Screening crystals that contain silicon for a target band gap

Question: which of 12 crystals that contain silicon reaches a band gap of 6.6 eV, to within 0.3 eV? Candidates are run one after another with HSEsol in the unnamed plane-wave code. These calculations start from structures that were relaxed with r2SCAN beforehand. We already have the mean atomic mass for all candidates, as shown here:

| candidate | mean atomic mass (u) |
|---|---|
| SiGe (Cm) | 50.4 |
| MgSiO3 (P2_1/c) | 20.1 |
| TiSiO4 (C2) | 23.3 |
| TaSiP (P4/nmm) | 80.0 |
| Si2CO6 (C222) | 18.2 |
| TaSiAs (P4/nmm) | 94.7 |
| NbSi2C3 (P3m1) | 30.9 |
| ZrHfSi2O8 (C2/m) | 37.8 |
| NbRu3Si2 (P4/mmm) | 75.4 |
| Y2SiSnO7 (Cm) | 39.7 |
| Si7SnC8 (P3m1) | 25.7 |
| Si7GeSn2 (Cm) | 50.7 |

The choice is guided by earlier results for crystals that contain silicon, where the band gap is mostly smaller when the mean atomic mass is higher.

The first candidate is NbSi2C3, with a band gap of 0.0 eV. Since that is too low, we pick Si2CO6, whose mean atomic mass is lower at 18.2 u. Its result is 7.8 eV. From the last two results, a straight line suggests a mean atomic mass of roughly 20.2 u. We try MgSiO3 (20.1 u), the nearest remaining, and get 6.6 eV. This crystal is the one we were after, and the search ends.